For ZnSiN2 (P3m1), we want the biaxial strain in the (0001) plane at which its volume per atom equals 11.04 Å³ within 0.02 Å³. Runs with PBE in GPAW 26.7.0 settle this. Only the settings 0, +0.75, +1.5 and +2.25 % were available for the calculations.

At 0 %, the first calculation gives 10.79 Å³.

The value so far is too low. Since stretching a crystal usually gives it more volume, the next setting should lie on the side that corrects this, so we try +0.75 %, which gives 10.91 Å³.

A linear estimate from the last two runs puts the target near +1.56 %, so we run at +1.5 %, the closest setting available, and get 11.04 Å³.

Since the result now agrees with the target within the tolerance, no further runs are needed.